I look for the biaxial strain in the (0001) plane that gives ScCu3Se3 (R-3) a band gap of 0.97 eV, within 0.01 eV. Method: r2SCAN, run in VASP 6.6.1. I can only run the calculation at -1.5, 0, +1.5 and +3 %.

The first run, at +1.5 %, gives 1.10 eV. The result is too high. With only one point I do not know which way to move, so I run 0 %: 1.04 eV. A linear estimate gives about −1.8 %. I take −1.5 %, the nearest setting, and get 0.97 eV. That is within the tolerance, so I stop here.

For reference, I list the runs above in chronological order.

<table>
<tr><th>strain (%)</th><th>band gap (eV)</th></tr>
<tr><td>1.5</td><td>1.10</td></tr>
<tr><td>0</td><td>1.04</td></tr>
<tr><td>−1.5</td><td>0.97</td></tr>
</table>